### Tuning the ionisation energy of MoS2 (P6_3/mmc) through the number of layers

The question for MoS2 (P6_3/mmc) is this: at which number of layers does its ionisation energy come to 5.488 eV, within 0.030 eV? Calculations with HSE06@PBE in GPAW will tell us. All crystal structures had first been relaxed with PBE+D3(BJ), and the calculations were then carried out on those structures. Here the choice is limited: a run can be performed at 1, 2, 3 and 4 layers, and at no other setting.

The search opens with a run at 1 layer, which gives 6.111 eV. The first run was made at one end of the range of settings, and its value came out too high. Only settings on one side of it are left to try, so we turn next to 2 layers, which gives 5.619 eV.

The last step went in the right direction but not far enough, so we move further on, to 3 layers. It gives 5.488 eV. That falls within the tolerance, so no further runs are needed, and the search is complete after three runs.

It is helpful to see the whole sequence at once, so the table below gives each run described above in the order in which it was carried out.

| layers | ionisation energy (eV) |
|---|---|
| 1 | 6.111 |
| 2 | 5.619 |
| 3 | 5.488 |